At what biaxial strain in the (001) plane does the minimum optical phonon frequency of TiCu (P4/nmm) come to 188.81 cm⁻¹, to within 0.70 cm⁻¹? I looked for it with PET-MAD-S 1.6, run in UPET. The runs are limited to -4.5, -3, -1.5 and 0 %.

The first run, at 0 %, gives 175.85 cm⁻¹. Since the first run already used a setting at the end of the range, there was nowhere to go but back. Its value had been too low. I moved to -3 %. That run gives 187.20 cm⁻¹.

The change went the right way but fell short. Going on to -4.5 % gives 189.15 cm⁻¹. That is close enough to the target of 188.81 cm⁻¹, and I stopped there. By interpolation between the runs, 188.81 cm⁻¹ falls at about -4.24 %.